At which strain along [0001] under uniaxial stress does the uniaxial stress of Si2GeC (R3m) reach −5.797 GPa, within 0.600 GPa? We answer this with PBE calculations in the unnamed code. Runs can be performed at -3, -1.5, +1.5 and +3 %, but not at any intermediate setting.

The first calculation, at +3 %, yields 5.455 GPa. Given that more stretching needs more tensile stress, we step from a result that is too high to −1.5 %. There we find −2.607 GPa. By a linear estimate the target lies near −3.3 %. The nearest setting we can use is −3 %, which gives −5.811 GPa. This matches the target of −5.797 GPa within the tolerance, so the search ends.